The aim is to find the strain along [0001] under uniaxial stress at which the volume per atom of FeNi3 (R-3m) equals 10.43 Å³ to within 0.01 Å³. Calculations were performed with PBEsol in Quantum ESPRESSO 7.5. Calculations are available only at -3.6, -2.4, -1.2 and 0 %.

The search starts at 0 %, with a result of 10.56 Å³.

The value obtained so far is too high, and stretching a crystal usually gives it more volume. The search therefore moved to -2.4 %, where the result is 10.43 Å³.

This value lies within the tolerance of the target, and the search stops here.